For MgAl2O4 (Cmcm), the share of O replaced by S is changed until the lattice parameter a comes to 2.8736 Å, within 0.0050 Å. Method: r2SCAN. Program: the unnamed code. Runs are available only at 0, 2.5, 4.17 and 6.25 %.

First run: 0 %, giving 2.7753 Å.

Since the first value was too low and came from an end setting, the search can only move one way. It moves to 4.17 %, which gives 2.8320 Å.

A linear estimate from the last two runs puts the target at about 7.2 %. The next run is at 6.25 %, the nearest setting. Result: 2.8739 Å.

That is close enough to 2.8736 Å. Search done after three runs.